The search covers 9 films that contain iron, looking for a density of states near the Fermi level of 1.031 states/eV per atom within 0.010 states/eV per atom. I calculated the density of states near the Fermi level for one candidate at a time, with PBE in GPAW 26.7.0.

We already have the mean nearest-neighbour distance of each candidate from previous calculations. They are:

| candidate | crystal structure | film | mean nearest-neighbour distance (Å) |
|---|---|---|---|
| Fe2SiGe(001) | P2_1 | 9.2 Å | 2.33 |
| TaFeN2(11-20) | P-6m2 | 5.9 Å | 1.97 |
| MnFe2Co(110) | P4mm | 6.0 Å | 2.41 |
| FeMo2As3(001) | – | 10 Å, Fe at the surface | 2.45 |
| Fe2CoNi(110) | P4/mmm | 8.2 Å | 2.41 |
| Fe3Co(110) | Fm-3m | 8.0 Å | 2.43 |
| Fe2Si(10-10) | P-3m1 | 13.6 Å | 2.37 |
| FeMo(110) | – | 9 Å, Fe at the surface | 2.52 |
| AlFe(110) | CsCl type | 16.3 Å | 2.48 |

The choice is guided by earlier results for films that contain iron: in those, a larger mean nearest-neighbour distance mostly came with a higher density of states near the Fermi level.

Starting with Fe2Si(10-10), the calculated density of states near the Fermi level is 0.664 states/eV per atom.

Too low, so the next choice is a crystal whose mean nearest-neighbour distance is larger. That is FeMo(110), at 2.52 Å, and it comes out at 1.040 states/eV per atom.

This crystal is the answer, since its result is within the tolerance of the target.